I wanted to find the strain along [1-100] under uniaxial stress at which Bi (R-3m) has a minimum optical phonon frequency of 87 cm⁻¹, give or take 1 cm⁻¹, and used HSE12s in the unnamed plane-wave code to get there. For this I'm restricted to runs at -1.5, 0, +1.5 and +3 %.

I started at 0 % and got 92 cm⁻¹.

This is above the target, but one run isn't enough to know where to go, so the second run was at -1.5 %, giving 93 cm⁻¹.

That moves the value the wrong way, so I went to +1.5 % instead. The result is 87 cm⁻¹.

That falls inside the tolerance, and the search took three runs in total.